Selection by minimum direct gap among crystals that contain aluminium

Target for this search: a minimum direct gap of 1.03 eV, within 0.08 eV, among 10 crystals that contain aluminium. The candidates are calculated one by one with SCAN in GPAW. The structures used here are those obtained from a relaxation with PBEsol. The mean atomic mass of each candidate, known beforehand, is given in the table below.

```
candidate         mean atomic mass (u)
AlN (rock salt)                   20.5
Ga3AlAs4 (I-42m)                  67.0
AlGa2AsP2 (Imm2)                  50.5
AlInSbAs (Pmm2)                   84.6
AlGaS3 (R32)                      38.6
Al2GaIn2Sb5 (C2)                  96.2
Al2HgS4 (I-4)                     54.7
AlGa2As2P (P3m1)                  57.9
AlGa2As2P (Cm)                    57.9
AlGaB2P4 (P-42m)                  30.3
```

In earlier work on crystals that contain aluminium, crystals with a higher mean atomic mass have mostly shown a smaller minimum direct gap. The next candidate is chosen with this in mind. For Al2GaIn2Sb5, the first candidate, the calculation gave 0.59 eV. As the value is too low, the search moved to a lower mean atomic mass, choosing AlInSbAs (84.6 u). The calculation gave 0.38 eV. Against expectation, AlInSbAs gave a result further from the target. The mean atomic mass does not account for everything, and the search goes on. As the value is too low, the search moved to a lower mean atomic mass, choosing Ga3AlAs4 (67.0 u). The calculation gave 1.10 eV. The result matches the target of 1.03 eV, so this is the crystal that was looked for. The search took three runs.